Among 9 crystals of space group Pmc2_1, the one with a density of 3.28 g/cm³, within 0.30 g/cm³, was sought by calculating one candidate after another with MACE-MPA-0 in MACE. Known values of the mean atomic mass for all candidates are collected in the following table.

| candidate | mean atomic mass (u) |
|---|---|
| Mg3FeSi2O8 | 22 |
| PdPtGe2 | 112 |
| GaAl3N4 | 26 |
| MgAlNO | 20 |
| CaAlNO | 24 |
| PdPtSiGe | 101 |
| Ga3AlN4 | 37 |
| PtRuSiGe | 99 |
| PtIrSiGe | 122 |

For crystals of space group Pmc2_1, previous results indicate that the density is mostly higher when the mean atomic mass is higher, and the search made use of this.

Starting with Ga3AlN4, the calculation yields 5.30 g/cm³. Being too high, the result leads to MgAlNO, a candidate with a lower mean atomic mass of 20 u. Its calculation gives 2.97 g/cm³. A linear estimate based on the last two results suggests a mean atomic mass of about 22 u. The nearest remaining candidate is Mg3FeSi2O8, at 22 u, with a result of 3.38 g/cm³. This is the crystal that was sought, and the search ends here.